Sought: the share of Sr replaced by Ca at which Sr2ScRuO6 (R-3) has a lattice parameter c of 13.65 Å, within 0.02 Å. Calculations with SevenNet-l3i5 in SevenNet 0.13.0. Runs are possible only at 0, 25, 50, 75 and 100 %.

At 50 % the value is 13.72 Å.
The value is too high, and the direction is not yet known. A second run at 25 % gives 13.78 Å.
The last two runs, joined by a straight line, put the target near 79 %. At 75 %, the closest setting available: 13.64 Å.
That matches 13.65 Å within tolerance, and the search stops here, after three runs.

Runs in chronological order:

```
share replaced (%)  c (Å)
50                  13.72
25                  13.78
75                  13.64
```